Finding the pressure that gives Ga3Ag3Sn2 (Pmm2) a chosen lattice parameter a

We want to know at which pressure the lattice parameter a of Ga3Ag3Sn2 (Pmm2) reaches 4.695 Å, within 0.003 Å. We answer this with PET-OMat-S calculations in UPET. Runs are available at 0, 0.5, 1 and 2 GPa and at no other settings.

The first run, at 0 GPa, gives 4.682 Å.

With the starting setting at the edge of what is available and its result below the target, the search can only proceed in one direction. It moves to 1 GPa, where the calculation returns 4.693 Å. This is within the tolerance, so the search is complete.